Which share of Cl replaced by I brings the density of CsCl (CsCl type) to its target value

At what share of Cl replaced by I does the density of CsCl (CsCl type) come to 4.105 g/cm³, within 0.030 g/cm³? To answer this, we ran calculations with PBE in SIESTA 5.4.2 at a sequence of settings. Our runs are restricted to 0, 25, 50, 75 and 100 %, which means any answer must come from among these points.

The first run, at 75 %, gave 4.375 g/cm³.

The result lay too high. To learn which way to move, we ran a second calculation at 25 %, giving 4.093 g/cm³.

That is close enough to the target of 4.105 g/cm³, and no further runs were needed.

Exactly 4.105 g/cm³ would, on interpolating between the runs, be reached at about 27.1 %.